Target: a transverse speed of sound of 5.7 km/s for TiC (rock salt), within 0.1 km/s, set by share of Ti replaced by Nb. Runs use PBEsol in VASP 6.6.1. The accessible settings are limited to 0, 25, 50 and 100 %.

A first run at 25 % yields 5.9 km/s. Too high, with no direction known from one run. A second run at 0 % gives 6.1 km/s.

A linear estimate from the last two runs puts the target near 50 %. The closest setting available is 50 %, which gives 5.7 km/s. The target 5.7 km/s is met within the tolerance, which ends the search after three runs.